Target: a lattice parameter c of 5.20 Å ± 0.01 Å for ZrTiO4 (P-4m2). Parameter varied: pressure. Method: PBE, Quantum ESPRESSO 7.5. Calculations can be carried out at the following settings only: 0, 2, 4 and 8 GPa.

Run 1, at 0 GPa, gives 5.28 Å. The current result is too high. It is known that pressure usually shortens the lattice parameters, so the search moves to 4 GPa, where the value is 5.20 Å. At 4 GPa, with 5.20 Å, the target is met. The search took two runs.